We searched for the share of Ag replaced by Na that gave AgBr (rock salt) an effective electron mass of 0.26 mₑ, within 0.01 mₑ. The calculations used PBEsol in GPAW 26.7.0. Runs were possible only at 0, 50, 75 and 100 %.

The first run was at 50 %. It gave 0.22 mₑ. The result fell short. We needed a second point, so we ran at 100 %. The value was 0.31 mₑ. A straight line through the last two runs reached the target at about 72 %. The nearest available setting was 75 %. It gave 0.25 mₑ. That met the tolerance. The search was over after three runs.

The table below lists all runs in the order they were made.

| share replaced (%) | electron mass (mₑ) |
|---|---|
| 50 | 0.22 |
| 100 | 0.31 |
| 75 | 0.25 |